## Finding a crystal with a chosen effective hole mass among crystals that contain silicon

Which of 11 crystals that contain silicon has an effective hole mass of 0.4 mₑ, within 0.1 mₑ? The effective hole mass is calculated for one candidate at a time with optB88-vdW in SIESTA 5.4.2. Before these calculations, the structures were relaxed with a different method, PBEsol.

The candidates and their band gap, as found in earlier calculations, are as follows.

| candidate | band gap (eV) |
|---|---|
| HfTi2SiO8 (P2/m) | 1.683 |
| SiC (R3m) | 1.879 |
| SrSi2 (Pnma) | 0.515 |
| HfSiSn2O8 (P2/m) | 1.993 |
| ZrHf2Si3N8 (P1) | 2.659 |
| ZrSiC2 (R3m) | 0.987 |
| ZnSiN2 (R3m) | 0.911 |
| SnSiO4 (C222_1) | 2.955 |
| La2ZnSiO6 (P4/mmm) | 0.976 |
| Zr2HfSiO8 (I-42m) | 4.024 |
| Ba4AlGa3Si4H4 (P3m1) | 0.505 |

For crystals that contain silicon, earlier results suggest that the effective hole mass is mostly larger where the band gap is larger. The choice of candidates follows this trend.

The search starts with ZnSiN2, whose effective hole mass comes out as 0.6 mₑ.

That is too high, so a crystal with a smaller band gap comes next: SrSi2, whose band gap is 0.515 eV. It gives 0.3 mₑ.

That matches the target of 0.4 mₑ, and the search stops with this crystal.